Among 13 crystals that contain indium, the aim is to find one whose minimum direct gap equals 0.47 eV to within 0.10 eV. Candidates are calculated one after another with HISS in the unnamed code. Structural relaxation preceded these calculations and was performed with r2SCAN. The mean atomic mass of each candidate is already known and is listed below.

```json
[
  {"candidate": "Al3InAs4 (Amm2)", "mean atomic mass (u)": 61.9},
  {"candidate": "Ga3InAs2P2 (P3m1)", "mean atomic mass (u)": 67.0},
  {"candidate": "AlIn2P3 (P3m1)", "mean atomic mass (u)": 58.3},
  {"candidate": "GaInF6 (R-3)", "mean atomic mass (u)": 37.3},
  {"candidate": "YSc2In2N5 (C2/m)", "mean atomic mass (u)": 47.8},
  {"candidate": "Al2In2AsP3 (Amm2)", "mean atomic mass (u)": 56.4},
  {"candidate": "Ga4In3P7 (R3m)", "mean atomic mass (u)": 60.0},
  {"candidate": "GaInS3 (P6_3/mmc)", "mean atomic mass (u)": 56.1},
  {"candidate": "Al3InBAs5 (R3m)", "mean atomic mass (u)": 58.1},
  {"candidate": "Al3InP4 (Amm2)", "mean atomic mass (u)": 40.0},
  {"candidate": "Ga4In3Sb7 (R3m)", "mean atomic mass (u)": 105.4},
  {"candidate": "Ga4In3As7 (R3m)", "mean atomic mass (u)": 82.0},
  {"candidate": "Al2GaInN4 (P3m1)", "mean atomic mass (u)": 36.8}
]
```

Within crystals that contain indium, earlier results link a higher mean atomic mass to a smaller value of minimum direct gap in most cases. The candidates are chosen accordingly.

The first candidate is Al2In2AsP3, with a minimum direct gap of 2.59 eV.

Because the result is too high, Ga4In3As7 is calculated next. Its mean atomic mass of 82.0 u is higher, and it yields 0.84 eV.

To bring the value down, the next candidate is Ga4In3Sb7, with a higher mean atomic mass of 105.4 u. Its result is 0.42 eV.

With this result the search for a crystal matching 0.47 eV is complete.